At which pressure does the band gap of BaZnF4 (R-3m) come to 3.869 eV, within 0.050 eV? We find out with PBEsol in VASP. We restrict the search to the settings we can compute, which are 0, 5, 10 and 15 GPa.

We start at 0 GPa. The result is 3.667 eV. With the first run placed at the extreme end of the range and its result too low, the search could only move in one direction. 10 GPa was therefore tried next, giving 4.041 eV.

The last two runs give a linear estimate of about 5.4 GPa. We choose 5 GPa, the closest setting, and find 3.883 eV. We are within the tolerance now, and the search stops after three runs.